Calculations with PET-OMat-S in UPET 0.3.1 are used to determine the pressure at which the isotopically pure lattice thermal conductivity at 300 K of Al2TeSe4 (I4/m) equals 5.21 W/(m K), within 0.04 W/(m K). Only a limited set of settings is available for the calculations, namely 0, 0.5, 1 and 1.5 GPa.

First, the calculation is carried out at 1 GPa. The result is 5.12 W/(m K). A value below the target is obtained, and a second point is needed to see the trend. At 1.5 GPa, the result is 5.32 W/(m K). No setting meets the tolerance. The neighbouring settings 1 GPa and 1.5 GPa give results on either side of 5.21 W/(m K), and the nearer of them, from 1 GPa, is 5.12 W/(m K). Linear interpolation between the two places the target at about 1.22 GPa.